### Matching a wanted density for AlV (Cmmm) by adjusting the pressure

For AlV (Cmmm), which pressure brings the density to 4.76 g/cm³, within 0.03 g/cm³? Each trial is an r2SCAN calculation in the unnamed code. The available settings are -2, -1, 0, 0.9, 2.1, 4.5, 9, 15, 22.5 and 30 GPa. There are no runs at any other setting.

First run, at 30 GPa: 5.34 g/cm³. Current value: too high. The physics says that pressure raises the density, so the next setting is 2.1 GPa, and it yields 4.67 g/cm³.

On a straight line through the last two results, the target sits at about 5.85 GPa. At 4.5 GPa, the nearest setting, we get 4.74 g/cm³. Inside the tolerance. The search finishes after three runs.

Here are all the runs from above, in the order they were done.

| pressure (GPa) | density (g/cm³) |
|---|---|
| 30 | 5.34 |
| 2.1 | 4.67 |
| 4.5 | 4.74 |